The aim was to identify the biaxial strain in the (100) plane at which CsKIBr (P4mm) has a density of 3.37 g/cm³, within 0.01 g/cm³. To this end, PET-OMAD-S calculations were carried out with UPET. The search is limited to the values -2, -1, 0, +1 and +2 %, at which calculations can be performed.

A first run at +2 % gave 3.33 g/cm³. The value obtained so far was too low. Since stretching a crystal usually lowers its density, the search moved to 0 %, which gave 3.41 g/cm³. A straight line through the last two runs reaches the target at about +1.0 %. The nearest available setting, +1 %, gave 3.37 g/cm³. Agreement within the tolerance was thereby reached after three runs, and the search was ended.

The table below gives all of the preceding runs, arranged in the order of their execution.

```
strain (%)	density (g/cm³)
2	3.33
0	3.41
1	3.37
```